GaAlP2 (P-4m2): finding the biaxial strain in the (001) plane that gives a chosen density

The task is to find the biaxial strain in the (001) plane that gives GaAlP2 (P-4m2) a density of 3.102 g/cm³, to within 0.005 g/cm³. The density is calculated with revPBE in GPAW 26.7.0. The available runs are limited to -1, 0, +1 and +2 %.

We begin at 0 %. The result is 3.071 g/cm³.

The value so far is too low. It is known that stretching a crystal usually lowers its density. The next setting is therefore -1 %, on the side this points to. It gives 3.105 g/cm³.

The result falls within the tolerance around the target. The search is complete after two runs.

By interpolation, a value of precisely 3.102 g/cm³ corresponds to about -0.91 %.